In this exercise we look among 14 crystals that contain indium for one with a volume per atom of 17.389 Å³, within 0.600 Å³. The volume per atom is calculated for one candidate at a time with PBEsol in the unnamed plane-wave code.

To guide the choice, the table below lists the mean atomic mass of each candidate, which is already known.

```
candidate      structure  mean atomic mass (u)
InAuPd      half-Heusler                139.40
In2TeS              Fmmm                 97.32
Ga3InSb2P2            Cm                 78.68
InAuO               Cmme                109.26
InAs           rock salt                 94.87
YSc2In2N5           C2/m                 47.85
Y6AlInN8            C2/m                 49.21
In5As3N2             R3m                 82.69
AlInP2            Pmn2_1                 50.94
In4BiSb3            I4mm                129.19
ScGa2InO6          P-3m1                 39.52
YSc2In2N5             P1                 47.85
MgInAgSe3             Cm                 80.65
InCu2BS4             I-4                 47.62
```

Among crystals that contain indium, earlier results show that the volume per atom is mostly larger when the mean atomic mass is higher, which gives us a sensible order in which to test the candidates.

We start with InAuPd, whose volume per atom comes out as 20.340 Å³. Since we are above the target, the next candidate should have a lower mean atomic mass. We choose In4BiSb3, whose mean atomic mass is 129.19 u, and get 28.006 Å³. Contrary to the rule of thumb, In4BiSb3 takes us further from the target. Clearly the mean atomic mass does not decide everything, and the search goes on. Because the value is above the target, we look for a lower mean atomic mass and take Ga3InSb2P2 (78.68 u). Its result is 25.382 Å³. The result lies above the target. Following the rule of thumb, we pick a crystal whose mean atomic mass is lower, namely ScGa2InO6 (39.52 u), and obtain 11.249 Å³. A straight line through the last two results puts the target at a mean atomic mass of about 56.53 u. Of the candidates left, AlInP2 is closest, at 50.94 u. It gives 22.730 Å³. A straight line through the last two results puts the target at a mean atomic mass of about 45.63 u. Nearest remaining: InCu2BS4 (47.62 u), which gives 17.053 Å³. This crystal is therefore the one we were looking for, and the search ends here.